The Grüneisen parameter of LiCu2Si (Heusler) is to be brought to 1.74, within 0.01, by choosing the pressure. PBEsol calculations in Quantum ESPRESSO are used. Calculations are available only at 0, 5, 10, 15 and 20 GPa.

At 0 GPa, the first result is 1.92. A result that is too high at an extreme setting leaves settings on one side only. The search therefore continued with 10 GPa. This run gave 1.75. This is within the tolerance, and the search ended.